# Searching among crystals that contain antimony for a target mean nearest-neighbour distance

Which of 9 crystals that contain antimony has a mean nearest-neighbour distance of 2.57 Å, within 0.02 Å? To answer this, candidates are calculated one after another with PBEsol+D3(BJ) in SIESTA 5.4.2. For every candidate, the mean atomic mass is known beforehand, as shown below.

| candidate | structure | mean atomic mass (u) |
|---|---|---|
| GaInSbAs | Pmm2 | 95 |
| Mg3Sb2 | P-3m1 | 63 |
| Bi3SbTe6 | Cm | 151 |
| Sb2As2Te5Se | Pm | 111 |
| Ga4SbAs2P | Amm2 | 73 |
| Ga4SbAsP2 | Cm | 67 |
| Ga4Sb2AsP | Pm | 79 |
| GaIn4Sb2As3 | Cm | 100 |
| GaIn4Sb5 | Imm2 | 114 |

Among crystals that contain antimony, a higher mean atomic mass has mostly come with a larger mean nearest-neighbour distance in earlier results. The search used this to decide which candidate to try. The first calculation, for Bi3SbTe6, gives 3.06 Å. The value lies above the target. The next candidate, GaInSbAs, has a lower mean atomic mass of 95 u and gives 2.57 Å. This crystal is therefore the one the search was looking for.